**A crystal with the target surface energy among films with (11-20) faces**

This entry records a search among 12 films with (11-20) faces for a surface energy of 0.415 J/m², within 0.040 J/m². I run PET-OMat-S+D3(BJ) in UPET for one candidate at a time. The mean nearest-neighbour distance of each candidate is known from earlier calculations:

```
candidate           crystal structure    film  mean nearest-neighbour distance (Å)
SrAgAs(11-20)                P6_3/mmc   4.4 Å                                2.773
ZnGeN2(11-20)                     R3m   8.1 Å                                1.858
Cd3TeSeS(11-20)                  P3m1   6.5 Å                                2.595
LiNbO3(11-20)                     R3c   7.7 Å                                1.897
MgSe(11-20)                  wurtzite  10.6 Å                                2.529
CdTe(11-20)                  wurtzite   7.0 Å                                2.794
Ga2BAs3(11-20)                   P3m1   7.7 Å                                2.248
AlIn4Sb3As2(11-20)                R3m   6.8 Å                                2.682
Zn2TeSe(11-20)                    R3m   4.1 Å                                2.450
AlAs(11-20)                  wurtzite  12.0 Å                                2.438
BaAg2S2(11-20)                  P-3m1   8.8 Å                                2.637
HgZnTe2(11-20)                    R3m   4.4 Å                                2.644
```

Earlier results for films with (11-20) faces show that those with a larger mean nearest-neighbour distance mostly have a lower surface energy. I use this to guide the choice.

My first calculation is for Ga2BAs3(11-20). The result is 0.675 J/m².

The result is too high. Next is Zn2TeSe(11-20), whose mean nearest-neighbour distance is larger at 2.450 Å, and it gives 0.390 J/m².

This crystal meets the target within the tolerance, and I stopped after two runs.